Which biaxial strain in the (001) plane gives Cu3Ag3Sn2 (Pmm2) a mean nearest-neighbour distance of 2.753 Å, allowing 0.001 Å? The answer comes from calculations with PET-OMat-S, run in UPET 0.3.1. Runs can only be done at -3, -2, -1 and 0 %. Nothing in between is available.

A first run at 0 % gives a value of 2.765 Å.

So far the result is too high. It is known that stretching a crystal usually moves its atoms apart. This points to -2 % as the next setting, and it gives 2.754 Å. This lies within the tolerance, and the search ends.